Finding a crystal with a target band gap among crystals of space group R-3m

The task: among 12 crystals of space group R-3m, find one with a band gap of 1.3 eV, within 0.2 eV. Each candidate takes an r2SCAN+D3(BJ) calculation in GPAW 26.7.0, run one after another. Before these calculations, the structures had been relaxed with a different method, r2SCAN. Each candidate's mean atomic mass is already available:

| candidate | mean atomic mass (u) |
|---|---|
| K2CaC2O6 | 21.66 |
| Cd | 112.41 |
| Zn2Al3InO8 | 32.47 |
| LiN3 | 12.24 |
| KN3 | 20.28 |
| NaHgF2 | 65.39 |
| B | 10.81 |
| K2SrC2O6 | 25.98 |
| K4ZnP2 | 40.53 |
| NaN3 | 16.25 |
| RbN3 | 31.87 |
| K4ZnAs2 | 53.09 |

For crystals of space group R-3m, earlier results suggest that the band gap is mostly smaller when the mean atomic mass is higher. We let this guide the search.

The calculation for KN3, the first candidate, gives 4.7 eV. The result is above the target, so we move to a higher mean atomic mass. The crystal K4ZnAs2, at 53.09 u, gives 1.1 eV. That matches 1.3 eV closely enough, and we have found our crystal.